We require a crystal, from 14 crystals of four elements, whose minimum direct gap is 2.4 eV (tolerance 0.1 eV). Each candidate is calculated in turn with VASP 6.6.1 at the mBJ level. Before these calculations, all structures had been relaxed using LDA.

The following table gives the known mean atomic mass for every candidate.

```
candidate            mean atomic mass (u)
ZrSnPb2O6 (P4/mmm)                   72.0
Ba2ZrTiO6 (Fm-3m)                    51.0
ZrHf2TiS8 (P-42m)                    62.7
Mg4CdHgO6 (P2/m)                     42.2
Na2H2SeO (Pm)                        23.8
HfTiPb2O6 (P4mm)                     73.7
InPb2SbO6 (P4/mmm)                   74.7
SiGeSe2S2 (C2)                       53.8
ZrTiPb2O6 (Amm2)                     64.9
SiSnPbO6 (P2)                        50.0
BaCaSn2O6 (P4/mmm)                   51.1
Cs2Zn3TeN2 (P6/mmm)                  77.2
Sr2ZrTiO6 (Fm-3m)                    41.0
HfSiSnO6 (P2)                        46.8
```

The selection draws on earlier results for crystals of four elements, in which a higher mean atomic mass has mostly been accompanied by a smaller minimum direct gap.

1. The first candidate is Ba2ZrTiO6, with a minimum direct gap of 3.4 eV.
2. The value exceeds the target. We therefore moved to ZrHf2TiS8, whose mean atomic mass is higher at 62.7 u, and obtained 1.2 eV.
3. From the last two results, a linear estimate puts the target at a mean atomic mass of roughly 56.3 u. Among those left, SiGeSe2S2 is nearest with 53.8 u. It yielded 2.4 eV.

This crystal fits the target, and the search stops here.